This search looks for a crystal with a Fermi velocity of 11.9 ×10⁵ m/s, within 0.3 ×10⁵ m/s, among 12 crystals of space group R-3m. The Fermi velocity is calculated with PBEsol in Quantum ESPRESSO 7.5, one candidate at a time. Each candidate has a mean nearest-neighbour distance from earlier calculations. These values are collected in the following table.

| candidate | mean nearest-neighbour distance (Å) |
|---|---|
| Hg2TeSe | 2.896 |
| MgAl | 2.992 |
| Ru2N | 2.113 |
| CaSi2 | 2.622 |
| LaCu2Si | 2.552 |
| ZrCrN2 | 2.131 |
| ZrMoN2 | 2.200 |
| Ti2CO | 2.110 |
| NaFeO2 | 2.133 |
| ZrWN2 | 2.192 |
| Zn2TeSe | 2.694 |
| InSn | 3.289 |

Among crystals of space group R-3m, a larger mean nearest-neighbour distance mostly goes with a higher Fermi velocity. The search uses this to choose the next candidate.

The first calculation is for NaFeO2. The Fermi velocity is 1.1 ×10⁵ m/s.

This result is too low. The next candidate therefore has a larger mean nearest-neighbour distance. It is InSn, with a mean nearest-neighbour distance of 3.289 Å. Its result is 13.3 ×10⁵ m/s.

The target is lower than this result. The next choice is MgAl, whose mean nearest-neighbour distance is smaller, at 2.992 Å. It gives 12.0 ×10⁵ m/s.

This crystal is the one that was looked for. The search ends here.